Runs with PBEsol in VASP 6.6.1 are used to find the biaxial strain in the (001) plane at which CsAu (CsCl type) reaches a density of 7.637 g/cm³. A deviation of up to 0.007 g/cm³ is accepted. Calculations are available only at -1, -0.5, 0, +0.5 and +1 %.

At +0.5 %, the first run gives 7.525 g/cm³.

A result that is too low calls for a change of setting. The change is chosen because stretching a crystal usually lowers its density. 0 % is taken next. It yields 7.562 g/cm³.

By a straight line through the last two results, the target lies at about -1.01 %. Of the available settings, -1 % is nearest. It yields 7.636 g/cm³.

This value is close enough to the target. The search is complete.